This search asks which pressure gives FeCoNiPt (Pmmm) a lattice parameter b of 3.6300 Å, to within 0.0020 Å. Each step is a PBE calculation in VASP 6.6.1. Only the settings 0, 1.5, 3, 4.5 and 6 GPa are available for calculation.

The search opens at 0 GPa with a result of 3.6543 Å. So far the result is too high, and physics points the way: pressure usually shortens the lattice parameters. The search therefore tries 3 GPa and obtains 3.6368 Å. Drawing a straight line through the two latest points puts the target near 4.2 GPa. At 4.5 GPa, the nearest setting we can use, the value is 3.6291 Å. That is within the tolerance, so the search stops here.